Among 13 crystals that contain niobium, we searched for one with a formation energy of −0.925 eV/atom to within 0.020 eV/atom. Each candidate was calculated in turn with PBE+D3(BJ) as implemented in GPAW. Earlier calculations provide the volume per atom for every candidate. These values are given in the following table.

```
candidate           volume per atom (Å³)
NbMoSe2S2 (P3m1)                   19.07
NbReWMoS8 (Pmm2)                   17.18
NbW2MoSe8 (P-6m2)                  20.05
NbWSeS3 (Pmm2)                     18.62
NbBi2SbBr2 (P-6m2)                 25.87
NbWSe4 (Cm)                        20.17
NbVSe4 (P-6m2)                     20.25
NbTeSe (Cm)                        22.68
NbSnS4 (P-6m2)                     19.96
NbReW2S8 (P3m1)                    17.54
NbSnS4 (P2/m)                      20.98
NbGaSe4 (P2/m)                     22.00
NbMoS4 (P-3m1)                     17.93
```

Earlier results for crystals that contain niobium show that those with a larger volume per atom mostly have a higher formation energy. This trend guides the choice of candidates.

1. The first candidate was NbWSe4, with a formation energy of −0.708 eV/atom.
2. Since the value was above the target, we chose a crystal with a smaller volume per atom. The choice was NbMoS4, at 17.93 Å³, which gave −1.086 eV/atom.
3. A linear estimate from the last two results places the target near a volume per atom of 18.88 Å³. The closest remaining candidate is NbMoSe2S2 (19.07 Å³), which gave −0.930 eV/atom.

It is therefore the crystal that was looked for. The search required three runs.